A density of 2.50 g/cm³, within 0.01 g/cm³, is targeted for CaS (rock salt) by varying the biaxial strain in the (001) plane. All runs were made in MACE with MACE-MPA-0. Only a fixed set of settings can be used for the runs, namely 0, +0.8, +1.6 and +2.4 %.

The first run, at +2.4 %, gives 2.46 g/cm³. The value so far is too low. Since stretching a crystal usually lowers its density, the next run uses +0.8 %, which gives 2.52 g/cm³.

The linear estimate based on the last two points is about +1.33 %. Since +1.6 % is the nearest setting that can be used, it was run next and yields 2.49 g/cm³. That lies within the tolerance, and no further runs were needed.

The table below lists every run mentioned above, in the sequence in which the runs were made.

```
strain (%)	density (g/cm³)
2.4	2.46
0.8	2.52
1.6	2.49
```